Which of 13 crystals that contain gallium has a formation energy of −0.51 eV/atom, within 0.08 eV/atom? We calculate the formation energy with PBEsol in Quantum ESPRESSO, one candidate after another.

The following table shows the volume per atom of each candidate, taken from earlier calculations.

| candidate | structure | volume per atom (Å³) |
|---|---|---|
| Sc3GaO6 | R3 | 11.055 |
| YGaP2 | P-4m2 | 25.026 |
| GaIn2B5N8 | Pm | 9.226 |
| GaAlN2 | Cm | 10.930 |
| Ga4Sb3P | Pmm2 | 26.109 |
| AlGaB2N4 | R3m | 8.357 |
| Li3AlGa2S3O3 | P1 | 12.909 |
| Ga5InSb5As | Pmm2 | 28.427 |
| Ga2In4SbAs5 | C2 | 27.279 |
| AlGa3SbN3 | P3m1 | 14.775 |
| AlGa3Sb4 | P3m1 | 28.591 |
| MgGa2O4 | Imma | 10.139 |
| ScAl2GaN4 | I-4 | 11.585 |

Among crystals that contain gallium, a larger volume per atom mostly goes with a higher formation energy, according to earlier results. The search uses this to pick the next candidate. For the first candidate, Ga4Sb3P, the calculation yields −0.16 eV/atom. The value exceeds the target, so we move to YGaP2, whose volume per atom of 25.026 Å³ is smaller. It gives −0.56 eV/atom. This crystal meets the target of −0.51 eV/atom, and the search stops.